Electron affinity across single layers

I used HSE06@PBE in GPAW 26.7.0 to find which of 16 single layers reaches an electron affinity of 3.06 eV. The tolerance was 0.10 eV, and each run covered one candidate. The geometries come from an earlier relaxation with rev-vdW-DF2. That is not the method behind the values here.

The band gap of every candidate is already known from earlier calculations. I have listed them below.

```
candidate    band gap (eV)
GeSnBi4Te8           1.040
Sn2BiSb3Te8          0.862
TlF                  4.563
MoSiH4N2             3.066
GeC                  2.842
MoO3                 3.234
GeSnO2               2.561
BAs                  1.192
GeSiO3               5.505
SnSb2Te4             0.832
LiH2NO3              4.458
MoSe2                2.107
MoS2                 2.411
BN                   5.652
WS2                  2.425
CdSnP2S6             2.623
```

I went by a trend seen in earlier results for single layers. Those with a larger band gap mostly have a smaller electron affinity.

The search began with Sn2BiSb3Te8. That gives 4.08 eV.

The value is too high. Next came MoSe2, with a larger band gap of 2.107 eV. That gives 3.35 eV.

The linear estimate from the last two results points to a band gap near 2.602 eV. The closest remaining candidate is CdSnP2S6, with 2.623 eV. Its result is 3.44 eV.

CdSnP2S6 took the result further from the target. That shows the band gap is only a rough guide. We need a lower value, so we move to a larger band gap. MoSiH4N2 has 3.066 eV and gives 3.94 eV.

The rule of thumb doesn't hold for MoSiH4N2. Its result moved away from the target, so band gap is not the whole story. Since the last result was too high, a candidate with a larger band gap was taken. For LiH2NO3 (4.458 eV), 3.03 eV was obtained.

So this is the crystal that meets 3.06 eV.